This section determines the pressure for which BaS (rock salt) attains a band gap of 2.189 eV, to within 0.010 eV, using revTPSS calculations in VASP. The calculations are possible at the settings 0, 1.5, 3 and 6 GPa and at no others.

Starting at 3 GPa, the calculation returns 2.138 eV.
The value lies below the target. Since one run alone does not indicate the direction to take, a second calculation is done at 0 GPa, which gives 2.245 eV.
A straight line through the last two results reaches the target at about 1.6 GPa. The nearest available setting is 1.5 GPa, which gives 2.187 eV.
This result lies close enough to the target, so no further runs are needed.